For ReMo3Se3S5 (Pm) we seek the strain along [010] under uniaxial stress that brings its density to 6.684 g/cm³, allowing a tolerance of 0.007 g/cm³. The calculations are run with PBE+D3(BJ) in VASP 6.6.1. The settings at which a run can be made are -1, 0, +1 and +2 %, and none besides.

Starting at 0 %, the result is 6.665 g/cm³. Our value is too low at this stage. Since stretching a crystal usually lowers its density, the next setting to try is -1 %, and it gives 6.700 g/cm³. No available setting meets the tolerance. The target, 6.684 g/cm³, falls between the results at the neighbouring settings -1 % and 0 %, and the nearer of them is -1 %, giving 6.700 g/cm³. Interpolating linearly between the two, we would reach the target at roughly -0.5 %.